Adjusting biaxial strain in the (0001) plane to reach a chosen volume per atom in Te (P3_121)

Aim of this series: the biaxial strain in the (0001) plane giving Te (P3_121) a volume per atom of 31.773 Å³ within 0.060 Å³, found from runs with PBEsol+D3 in SIESTA. We could run the calculations at -0.75, 0, +0.75 and +1.5 %, and at no other settings.

First run at +1.5 %: 32.243 Å³. Since the value was too high and stretching a crystal usually gives it more volume, the setting was moved to +0.75 %. That run gave 31.944 Å³. Fitting a straight line to the last two runs gave about +0.32 %. The closest setting on hand, 0 %, was run next and gave 31.666 Å³. Between the neighbouring settings 0 % and +0.75 % the result crossed the target, 31.773 Å³, but neither run landed within the tolerance. Best result: 0 %, giving 31.666 Å³. A straight-line estimate placed the target near +0.29 %.